Using PET-MAD-S 1.6 in UPET 0.3.1, we look for the pressure at which the basal-plane lattice thermal conductivity at 300 K of LiCoO2 (R-3m) equals 49.85 W/(m K) to within 0.80 W/(m K). Keep in mind that calculations are available only at 0, 1.5, 3 and 6 GPa, so the answer has to be one of these settings.

A first run at 0 GPa gives 32.87 W/(m K). A value that is too low at an extreme setting leaves only one direction open. Accordingly, 3 GPa was examined next, and it gave 39.80 W/(m K). From the last two runs, a linear estimate gives roughly 7.4 GPa. The closest available choice is 6 GPa, where we find 49.65 W/(m K). The result lies within the tolerance, and we are done.